The question is which of 11 crystals that contain phosphorus reaches a band gap of 0.5 eV, give or take 0.1 eV. Each candidate gets its own revPBE calculation in GPAW 26.7.0. For the structures, we started from ones relaxed with PBE. Here's the mean atomic mass of each candidate, which we already know:

| candidate | mean atomic mass (u) |
|---|---|
| GaIn2P3 (Imm2) | 65.38 |
| In4As3P (Pmm2) | 89.38 |
| K2NaGaP2 (Ibam) | 38.81 |
| Ga6As3P2N (P31m) | 59.92 |
| Al2In3P5 (Imm2) | 55.33 |
| B2PN (P-4m2) | 16.65 |
| Cd4P6ICl (C2) | 66.49 |
| Al2In2SbAsP2 (Pm) | 67.78 |
| Ga2AsP (P-4m2) | 61.34 |
| GaInAsP (R3m) | 72.61 |
| AlInSbP (R3m) | 73.63 |

For crystals that contain phosphorus, a higher mean atomic mass has mostly gone with a smaller band gap in earlier results, so that's a useful guide here.

Starting with AlInSbP, the result is 0.0 eV.

Too low. Next is Al2In3P5, whose mean atomic mass is lower at 55.33 u, and it gives 1.3 eV.

A linear estimate from the last two runs points to a mean atomic mass of around 66.59 u. So next is Cd4P6ICl, at 66.49 u, and the result is 1.1 eV.

Too high. Next is GaInAsP, whose mean atomic mass is higher at 72.61 u, and it gives 0.3 eV.

A straight line through the last two results puts the target at a mean atomic mass of about 71.08 u. The closest remaining candidate is Al2In2SbAsP2, at 67.78 u, and it gives 0.4 eV.

That matches the target of 0.5 eV within the tolerance, so this crystal is the one we wanted.